The runs below seek the share of Ga replaced by Al at which Ga4Sb3P (P-43m) has a band gap of 1.434 eV, within 0.050 eV. All of them were carried out with HSE06 in VASP. Calculations in this data set can be run only at 0, 25, 50, 75 and 100 %, and no intermediate settings are available.

A first calculation at 0 % returns 0.554 eV.

The search began at one end of the settings, where the result turned out too low. Only one direction was left open after that, and the following run, at 50 %, gave 0.831 eV.

Since the last change helped but did not go far enough, the next calculation is placed at 75 %, beyond the previous setting. It gives 1.028 eV.

Moving in the same direction as before, since the previous step fell short, the next run at 100 % yields 1.456 eV.

With this the search was complete, since the result is within the tolerance.

Each run mentioned in this section appears in the table below, arranged in the order of execution.

```
share replaced (%)  band gap (eV)
0                           0.554
50                          0.831
75                          1.028
100                         1.456
```